At which biaxial strain in the (001) plane does the mean nearest-neighbour distance of Y3ScCu4 (Im-3m) come to 2.973 Å, within 0.003 Å? We find out with PBE in the unnamed code. Our data set gives results at -3, -1.5, 0, +1.5 and +3 % only.

The first run, at +3 %, gives 3.006 Å.

Physics points the way here: stretching a crystal usually moves its atoms apart. With the value too high, we pick 0 %. The result is 2.971 Å.

At 0 % we get 2.971 Å. That meets the target, after two runs in total.

Interpolation between the runs puts exactly 2.973 Å at about +0.17 %.